Matching a wanted mean nearest-neighbour distance among crystals of space group F-43m

We look among 11 crystals of space group F-43m for a mean nearest-neighbour distance of 2.248 Å, within 0.030 Å. The mean nearest-neighbour distance is computed for a single candidate at a time, using MACE-MPA-0 in MACE.

The table below gives the mean atomic mass of each candidate, which is known in advance.

| candidate | mean atomic mass (u) |
|---|---|
| K2MgGeO4 | 29.9 |
| YTaMo4 | 108.9 |
| TaNiWMo | 129.9 |
| YTaZnRe | 130.4 |
| GaBAs2 | 57.6 |
| Sc2InPd | 77.8 |
| TiTaCuRu | 98.4 |
| CaLiHfNbO6 | 41.4 |
| BaFePbBiO6 | 70.5 |
| Al4GaCuO8 | 26.4 |
| SrNbCrSnO6 | 44.7 |

Earlier results for crystals of space group F-43m show a pattern. Those with a higher mean atomic mass mostly have a larger mean nearest-neighbour distance. This guides the choice of the next candidate. TiTaCuRu comes first. It gives 2.700 Å. Too high. SrNbCrSnO6 has a lower mean atomic mass, namely 44.7 u, so it comes next. It gives 2.172 Å. A linear estimate puts the ideal mean atomic mass at about 52.4 u. Among those left, GaBAs2 is nearest with 57.6 u. It gives 2.237 Å. So the search has found its crystal. It took three runs.